# A target effective electron mass among crystals that contain magnesium

The question here is which of 10 crystals that contain magnesium has an effective electron mass of 0.32 mₑ, within 0.02 mₑ. The effective electron mass is calculated for one candidate at a time with LDA in SIESTA. Relaxed structures were taken from a prior step with PBEsol. Listed in the following table is the minimum direct gap of each candidate, as obtained in earlier calculations.

```
candidate           minimum direct gap (eV)
MgZnSe2 (P3m1)                         1.67
Mg5SnO6 (Cm)                           2.12
MgSc2O4 (R3m)                          3.20
Mg6SO5 (P2/m)                          1.76
Mg2ZrHfO6 (P4/mmm)                     1.08
MgZn2O3 (Cmc2_1)                       1.64
MgZnIn4O8 (F-43m)                      1.56
Mg5CdO6 (Cm)                           2.28
MgZnGe2O6 (R3)                         3.08
MgGaInO4 (Imma)                        2.17
```

Among crystals that contain magnesium, a larger minimum direct gap has mostly gone with a larger effective electron mass in earlier results, and the choice of candidates follows this. For MgZnIn4O8, the first candidate, the effective electron mass comes out as 0.20 mₑ. The result is too low, so the next candidate should have a larger minimum direct gap: Mg5SnO6, at 2.12 eV, which gives 0.58 mₑ. From a straight line through the last two points, a minimum direct gap of about 1.74 eV should meet the target. The nearest candidate left is Mg6SO5, at 1.76 eV, giving 0.31 mₑ. The tolerance is satisfied, which identifies this crystal as the one the search was looking for.